The target was a band gap of 1.70 eV, within 0.09 eV. The candidates were 13 crystals of space group R3m. I calculated one at a time, with HSEsol in VASP 6.6.1. Before these runs, the structures were relaxed with a different method, r2SCAN.

Each candidate's mean atomic mass was already available:

<table>
<tr><th>candidate</th><th>mean atomic mass (u)</th></tr>
<tr><td>Al5SbAs2P2</td><td>46.8</td></tr>
<tr><td>InCdSbS</td><td>95.3</td></tr>
<tr><td>ScB4N5</td><td>15.8</td></tr>
<tr><td>In5SbAs4</td><td>99.6</td></tr>
<tr><td>Ge4PbTe2Se3</td><td>99.0</td></tr>
<tr><td>YSc2Ga2N5</td><td>38.8</td></tr>
<tr><td>Al2B3N5</td><td>15.6</td></tr>
<tr><td>SbAs</td><td>98.3</td></tr>
<tr><td>SiGe3</td><td>61.5</td></tr>
<tr><td>Hg5Se2S3</td><td>125.7</td></tr>
<tr><td>Si7Sn3</td><td>55.3</td></tr>
<tr><td>Na2Ti3Cl8</td><td>36.4</td></tr>
<tr><td>BiSb7</td><td>132.7</td></tr>
</table>

Earlier results help here. For crystals of space group R3m, those with a higher mean atomic mass mostly show a smaller band gap. So the mean atomic mass guides the search.

The first run was for Al5SbAs2P2. It gave a band gap of 0.88 eV. That falls short. A crystal with a lower mean atomic mass should help, so I ran ScB4N5, whose mean atomic mass is 15.8 u. It gave 2.36 eV. The last two results, on a straight line, call for a mean atomic mass near 29.6 u. Among the remaining crystals, Na2Ti3Cl8 is closest with 36.4 u. Its result was 1.54 eV. I stopped the search after three runs. We were aiming at 1.70 eV, and the crystal did not turn up. From the results and the search rule, its mean atomic mass should be between 15.8 u and 36.4 u. There is no untried candidate in that range. The nearest result was for Na2Ti3Cl8, at 1.54 eV.